Aim: find the biaxial strain in the (010) plane at which Cd4P6ICl (C2) has a strain normal to the plane of 1.473 %, within 0.100 %. Method: PBE, run in VASP 6.6.1. No setting other than -1.6, -0.8, +0.8 and +1.6 % can be run.

The search begins at +1.6 %, which gives -1.292 %. So far the result is too low. It is known that a crystal that is stretched in a plane usually gets thinner across it. The search therefore moves to +0.8 %, which gives -0.661 %. On a linear estimate the target lies at about -1.91 %. The nearest setting that can be used is -1.6 %. It gives 1.417 %. This lies close enough to the target of 1.473 %, and the search stops after three runs.